Target minimum direct gap for BaCaZrHfO6 (Pmmm), varying the pressure

The question is at which pressure the minimum direct gap of BaCaZrHfO6 (Pmmm) comes to 3.47 eV, within 0.01 eV. It is settled by PBEsol calculations run in VASP. Possible settings: 0, 3, 6 and 9 GPa only.

Run one is at 0 GPa and gives 3.42 eV. 3 GPa comes next, because the first run, made at an extreme setting, gave too low a value and left settings on one side only. Result: 3.45 eV. A linear estimate from the last two runs points to about 5.0 GPa. The closest available setting, 6 GPa, gives 3.48 eV. This is within the tolerance, so the search ends.